The search seeks, among 12 crystals of space group R3m that contain nitrogen, one with an elastic constant C33 of 427 GPa to within 10 GPa, calculating each candidate in turn with PET-OMat-S in UPET.

For each candidate, the formation energy from earlier calculations is as follows.

```
candidate    formation energy (eV/atom)
BSbN2                              0.35
YAlN2                             -1.22
ZnGeN2                            -0.07
Zr2Ti5C3N4                        -1.37
HfTi4CN4                          -1.61
Hf2TaNbC2N2                       -1.15
AlIn6As2N5                         0.06
AlGaIn3N5                         -0.28
AlGa4P4N                          -0.39
CoNi3N                             0.22
Sc2Ga2InN5                        -0.71
Y3Sc3AlN7                         -1.69
```

Earlier results for crystals of space group R3m that contain nitrogen show that those with a higher formation energy mostly have a lower elastic constant C33, which guides the choice of candidates.

1. For AlGaIn3N5, the first candidate, the elastic constant C33 comes out as 295 GPa.
2. Too low, so the search turns to a lower formation energy, choosing Hf2TaNbC2N2 (-1.15 eV/atom), which gives 433 GPa.

It is thus the crystal sought, found after two runs.